### Matching the lattice parameter a of K2AgSbBr6 (Fm-3m) to a target by changing the pressure

This section finds the pressure that gives K2AgSbBr6 (Fm-3m) a lattice parameter a of 10.88 Å. The tolerance is 0.02 Å. r2SCAN calculations in VASP 6.6.1 are used. The choice of setting is limited to 0, 1, 2, 3 and 4 GPa.

At 0 GPa, the first run gives 11.13 Å. The value so far is too high. Since pressure usually shortens the lattice parameters, the next setting is 2 GPa. It gives 10.89 Å. That is close enough to 10.88 Å. No further runs are needed.